Targeting a given band gap within crystals that contain germanium

Among 15 crystals that contain germanium, a crystal with a band gap of 1.1 eV, within 0.2 eV, was sought. The band gap was calculated for one candidate at a time with mBJ in VASP. The structures used in these calculations had previously been relaxed with PBEsol. Known values of the mean atomic mass for the candidates are as follows.

\begin{tabular}{lr}
\hline
candidate & mean atomic mass (u) \\
\hline
Si2GeSnO8 (C2/m) & 31 \\
SiGe (Pmma) & 50 \\
ZrGe3O8 (Cm) & 36 \\
ZrHfGe2O8 (Pm) & 45 \\
ZnBeGe2As2P2 (C2) & 54 \\
SiGeO4 (F-43m) & 27 \\
HfGe3O8 (C2/m) & 44 \\
GeSnO2 (P4mm) & 56 \\
SiGeSnN4 (P2\_1/m) & 39 \\
HfSiGeSnO8 (Pmmm) & 44 \\
ScTaSiGeO8 (I-4m2) & 38 \\
MgGa2GeN4 (Pmm2) & 37 \\
Si2GeSnO8 (Immm) & 31 \\
Y3GeF5 (P-62m) & 48 \\
ZnGeAsP (I2\_12\_12\_1) & 61 \\
\hline
\end{tabular}

For crystals that contain germanium, earlier results indicate that the band gap tends to be smaller when the mean atomic mass is higher. This was used to select the next candidate.

1. First, SiGeSnN4 was calculated. The result is 2.9 eV.
2. Since the value exceeds the target, Y3GeF5 was taken next because of its higher mean atomic mass of 48 u. The result is 1.0 eV.

This crystal is the one sought, and the search ends after two runs.